### Finding the biaxial strain in the (010) plane that gives Ta2Nb2AsP3 (Cm) the wanted density

Question: at which biaxial strain in the (010) plane does Ta2Nb2AsP3 (Cm) reach a density of 9.082 g/cm³, to within 0.030 g/cm³? The answer comes from PBEsol calculations run in Quantum ESPRESSO. We only have calculations at -2.4, -1.2, 0, +1.2 and +2.4 %, so those are the settings to choose from.

The search begins at 0 %, with a result of 9.348 g/cm³. So far the result is too high. We know that stretching a crystal usually lowers its density, so the search moves to +1.2 %. That run gives 9.219 g/cm³. A straight line through the last two runs reaches the target at about +2.5 %. The nearest available setting is +2.4 %, which gives 9.090 g/cm³. It is within the tolerance, so the search is done after three runs.